At which share of Ca replaced by Pb does the entropy at 298 K of CaSe (rock salt) reach 43 J/(K·mol of atoms), within 1 J/(K·mol of atoms)? We answer this with PBEsol calculations in VASP. We can run calculations at 0, 25, 50, 75 and 100 %, and at no other settings.

The first run, at 25 %, gives 39 J/(K·mol of atoms). This is too low, and a single run does not show which way to go, so a second run follows at 75 %. It gives 47 J/(K·mol of atoms). A straight line through the last two runs reaches the target at about 50 %. The nearest available setting is 50 %, which gives 43 J/(K·mol of atoms). The result falls within the tolerance, which completes the search in three runs.